For Li2CuCl3 (P-3m1), the pressure is sought at which the mean nearest-neighbour distance equals 2.37 Å to within 0.01 Å. Each run uses PET-OMAD-S+D3(BJ) in UPET 0.3.1. Calculations are available only at 0, 3, 6 and 9 GPa.

We start at 6 GPa, which gives 2.40 Å.

So far the value is too high. The next setting, 9 GPa, is chosen on the side indicated by the fact that pressure usually brings the atoms closer together, and it gives 2.37 Å.

With this result inside the tolerance, the search is complete after two runs.